The search determines the pressure at which the maximum zone-centre phonon frequency without LO shift of YSe (rock salt) reaches 219.2 cm⁻¹ to within 1.0 cm⁻¹, using r2SCAN calculations in VASP. Values exist only at 0, 1.5, 3 and 4.5 GPa, with no intermediate settings.

The search starts at 0 GPa, with 206.4 cm⁻¹.

With the first run at the end of the range already too low, the remaining candidates lie on one side. Of these, 3 GPa comes next and gives 219.8 cm⁻¹.

As this lies within the tolerance, no further runs are needed. The search took two runs.

Interpolation between the runs places the exact value of 219.2 cm⁻¹ at about 2.87 GPa.